Among 13 crystals that contain gallium, one with an effective hole mass of 0.69 mₑ to within 0.05 mₑ is sought. Candidates are calculated one after another, using SCAN in VASP 6.6.1. Structural relaxation preceded the calculations and was carried out with PBEsol.

The table below lists the minimum direct gap of each candidate, taken from earlier calculations.

\begin{tabular}{lrr}
\hline
candidate & structure & minimum direct gap (eV) \\
\hline
AlGa5P6 & P31m & 1.8 \\
AlGaSbP & Pmm2 & 0.6 \\
AlGaInP3 & Pmm2 & 1.6 \\
Sc2GaBN4 & P3m1 & 2.8 \\
LuAlGa2O6 & Cm & 3.8 \\
GaIn2BN4 & P3m1 & 0.7 \\
Al2GaIn2P5 & Cm & 2.1 \\
Y2GaBN4 & P3m1 & 1.4 \\
AlGaSe3 & Cm & 1.3 \\
GaInSeS & Pmn2\_1 & 1.7 \\
Ga2CdS4 & I-4 & 2.7 \\
GaInAsP & Cm & 0.4 \\
AlGaO3 & R3c & 4.7 \\
\hline
\end{tabular}

Among crystals that contain gallium, a larger minimum direct gap has in earlier results mostly gone with a larger effective hole mass, and the choice is made accordingly.

The first calculation, for AlGaO3, gives 1.51 mₑ. The result is too high. The next candidate therefore has a smaller minimum direct gap: Ga2CdS4, at 2.7 eV, which gives 0.52 mₑ. A linear estimate from the last two results puts the target near a minimum direct gap of 3.0 eV. The nearest remaining candidate is Sc2GaBN4 (2.8 eV), which yields 0.61 mₑ. As the result lies below the target, LuAlGa2O6 is chosen next for its larger minimum direct gap of 3.8 eV. It yields 0.97 mₑ. The search concludes with no crystal identified. By the guiding rule and the values obtained in four runs, the minimum direct gap of the wanted crystal should lie between 2.8 eV and 3.8 eV. Among the candidates not yet tried, none has a minimum direct gap in that range. Of the results, Sc2GaBN4 came closest, at 0.61 mₑ.